The aim is to find the share of Ca replaced by Sr at which the longitudinal speed of sound of CaF2 (fluorite) reaches 5.46 km/s, within 0.07 km/s. This is determined with PBEsol calculations in VASP. Runs are available at 0, 25, 50, 75 and 100 % and at no intermediate or further settings.

At 25 %, the first calculation gives 6.17 km/s.

The result is too high. A second run at 0 % is needed to see the direction of the change and gives 6.66 km/s.

A straight line through the last two runs reaches the target at about 61 %. The nearest available setting is 50 %, which gives 5.79 km/s.

A linear estimate based on the last two runs gives 69 %. This is rounded to the nearest available setting, 75 %, which gives 5.49 km/s.

This is within the tolerance, so the search ends after four runs.